We search 11 crystals that contain titanium for one with a density of states near the Fermi level of 0.44 states/eV per atom, within 0.02 states/eV per atom, and calculate each candidate in turn with PBE in VASP.

Earlier calculations give the mean nearest-neighbour distance for every candidate, as the following table shows.

```
candidate           mean nearest-neighbour distance (Å)
TiAl3Ir2 (P-3m1)                                 2.6542
HfTiSi2 (Pmc2_1)                                 2.5379
TiTaNb3Ru5 (Pm)                                  2.6468
Ti2TaNbRu4 (Pmmm)                                2.6839
Ti2VSi5Ge (I4mm)                                 2.6263
Ba2TiRuO6 (C2/m)                                 2.1432
TiAlRh2 (P4/mmm)                                 2.6487
Ti3NbSi2Ge2 (Pmmm)                               2.6183
TiAl2 (Cmmm)                                     2.7311
Ti4NbN5 (R-3m)                                   2.1321
HfTi2NbN4 (P2/m)                                 2.1658
```

We choose candidates using a trend from earlier results for crystals that contain titanium: where the mean nearest-neighbour distance is larger, the density of states near the Fermi level is mostly higher. For Ti2VSi5Ge, the first candidate, we get 0.68 states/eV per atom. Too high, so we pick Ba2TiRuO6, with a smaller mean nearest-neighbour distance of 2.1432 Å, and get 0.28 states/eV per atom. The result is too low. Next comes HfTi2NbN4, whose mean nearest-neighbour distance is larger at 2.1658 Å, and it yields 0.44 states/eV per atom. The search therefore ends with this crystal as the one we are looking for.